### Crystals that contain magnesium: search for a prescribed band gap

Calculations with PBE in the unnamed plane-wave code are carried out on 10 crystals that contain magnesium, one at a time, to find one with a band gap of 1.267 eV, within 0.100 eV. The following table gives the formation energy of each candidate, taken from previous calculations.

| candidate | formation energy (eV/atom) |
|---|---|
| La4MgZn3 (Im-3m) | −0.2441 |
| MgZnO2 (P-6m2) | −2.0030 |
| Ca2Mg4As3N (Cm) | −0.7986 |
| MgO (Pm-3n) | −2.5540 |
| MgAlInS4 (Imma) | −0.9938 |
| MgHfSi2O7 (C2) | −2.9699 |
| Mg6Te2SeS3 (P31m) | −1.1796 |
| MgCoO2 (Cm) | −1.6061 |
| Mg2Zn2Te3Se (R3m) | −0.7497 |
| MgSnBi2O6 (Cm) | −1.5638 |

Previous calculations on crystals that contain magnesium show a tendency for the band gap to be smaller when the formation energy is higher. This tendency informs the choice of the next candidate.

The search begins with MgO. Its band gap is calculated to be 2.908 eV. The value lies above the target. The search therefore moves to MgCoO2, whose formation energy of −1.6061 eV/atom is higher, and obtains 0.293 eV. Fitting a straight line to the last two points gives a formation energy of roughly −1.9592 eV/atom for the target. Among the candidates left, MgZnO2, with −2.0030 eV/atom, is closest. Its result is 1.225 eV. The value agrees with the target of 1.267 eV within the tolerance, so this crystal is the one being looked for.